Searching over the share of Se replaced by S for a wanted density in PbSe (rock salt)

The question is at what share of Se replaced by S the density of PbSe (rock salt) equals 7.915 g/cm³, give or take 0.030 g/cm³. Each run is a PBE calculation in Quantum ESPRESSO. Calculations can be done at 0, 25, 50, 75 and 100 % and at no other setting.

A first run at 25 % comes out at 7.770 g/cm³. The value is below the target. To see which way the setting acts, we try 0 % and get 7.915 g/cm³. This meets the target, and we stop.